**A step-by-step search among films that contain magnesium for a target work function**

Here is our question. Which of 16 films that contain magnesium has a work function of 4.089 eV, within 0.060 eV? We calculate the work function for one candidate at a time, using PBE in VASP 6.6.1.

Before we start, let us look at what is known. Earlier calculations provide the mean nearest-neighbour distance of each candidate. The table lists them.

| candidate | crystal structure | film | mean nearest-neighbour distance (Å) |
|---|---|---|---|
| MgHf(11-20) | WC type | 4.6 Å | 2.9608 |
| MgZnO2(010) | Cmmm | 11.8 Å | 1.9336 |
| MgW(100) | Cmmm | 6.7 Å | 2.6834 |
| LaMgHg2(110) | Heusler | 5.3 Å | 3.1673 |
| CaMg(11-20) | R-3m | 7.4 Å | 3.3292 |
| Mg3Au(0001) | P-3c1 | 8.6 Å | 2.7905 |
| MgSiP2(10-10) | R-3m | 5.1 Å | 2.4000 |
| MgIn2N2(11-20) | R-3m | 5.0 Å | 2.1206 |
| MgO(001) | Pm-3n | 3.8 Å | 1.9356 |
| LiMg2Ag(110) | Heusler | 7.1 Å | 2.8466 |
| Mg2Al3In(11-20) | – | 9 Å, In at the surface | 2.8732 |
| MgB2(11-20) | P6/mmm | 4.6 Å | 1.9138 |
| MgPd(110) | CsCl type | 11.3 Å | 2.7194 |
| MgMn2Ir(100) | Ama2 | 4.5 Å | 2.5905 |
| MgHg2(110) | I4/mmm | 5.5 Å | 2.9889 |
| MgIn3(111) | Cu3Au type | 10.7 Å | 3.2131 |

For films that contain magnesium, a larger mean nearest-neighbour distance mostly goes with a smaller work function. Earlier results show this. It helps us pick the next candidate.

The first candidate is CaMg(11-20). Its work function comes out as 2.663 eV.

This falls short of the target. Next we look for a smaller mean nearest-neighbour distance. We take MgIn2N2(11-20), whose mean nearest-neighbour distance is 2.1206 Å. It yields 4.179 eV.

The target is lower than this. We move to a crystal with a larger mean nearest-neighbour distance. That is MgSiP2(10-10), at 2.4000 Å. The result is 4.719 eV.

The result for MgSiP2(10-10) is a surprise. It lies further from the target, although the mean nearest-neighbour distance suggested otherwise. The mean nearest-neighbour distance is not the only factor. The search continues. Since the value is too high, the next candidate should have a larger mean nearest-neighbour distance. We take MgHf(11-20), with 2.9608 Å, which gives 3.455 eV.

By a straight line through the last two points, the target lies near 2.6795 Å in mean nearest-neighbour distance. MgW(100) (2.6834 Å) is nearest and gives 3.634 eV.

The value lies below the target. The next candidate should have a smaller mean nearest-neighbour distance. MgMn2Ir(100) has 2.5905 Å, and it gives 4.047 eV.

This crystal is the one we wanted. The search ends after six runs.